# Matching a target mean nearest-neighbour distance across crystals of space group Cm that contain phosphorus

Which of 10 crystals of space group Cm that contain phosphorus reaches a mean nearest-neighbour distance of 2.391 Å, within 0.003 Å? We answer this with PET-OMat-S in UPET 0.3.1, calculating one candidate at a time.

We already know the mean atomic mass of every candidate, as the following table shows.

```
candidate	mean atomic mass (u)
Al5As2P3	37.8
Ga3In4AsP6	66.4
Y2AlGaP4	49.8
Ga5As2P3	59.1
In5AsP3N	75.6
AlGa4InAs5P	68.9
Ga4SbP3	61.7
Ga5InP6	54.1
In5As2P3	81.7
Al2GaIn3As3P3	65.5
```

The search draws on a trend from earlier results: crystals of space group Cm that contain phosphorus with a higher mean atomic mass mostly have a larger mean nearest-neighbour distance.

1. Ga4SbP3 comes first and gives a mean nearest-neighbour distance of 2.412 Å.
2. Too high, so we choose Ga5As2P3, whose mean atomic mass is lower at 59.1 u. Its result is 2.402 Å.
3. The result exceeds the target. We pick Ga5InP6, with a lower mean atomic mass of 54.1 u, and obtain 2.393 Å.

The result falls within the tolerance of the target, so this crystal is the one sought, found after three runs.